## Adjusting biaxial strain in its plane to reach a target work function for ZrHf2SnSe8 (single layer)

The task is to find the biaxial strain in its plane at which ZrHf2SnSe8 (single layer) has a work function of 5.931 eV, to within 0.010 eV. I use LDA in SIESTA for the runs. The geometries come from a prior relaxation carried out with PBEsol. Runs are possible at -1, -0.5, 0, +0.5 and +1 %, and at no settings outside this list.

At 0 %, the first calculation yields 5.832 eV.

Too low so far. I need a second point to see the direction, and the run at -0.5 % gives 5.782 eV.

A straight line through the last two runs reaches the target at about +0.99 %. The nearest available setting is +1 %, which gives 5.924 eV.

The search is complete after three runs, as the result falls within the tolerance.

All runs described so far are summarized below, listed in the order they were made.

```json
[
  {"strain (%)": 0, "work function (eV)": 5.832},
  {"strain (%)": -0.5, "work function (eV)": 5.782},
  {"strain (%)": 1, "work function (eV)": 5.924}
]
```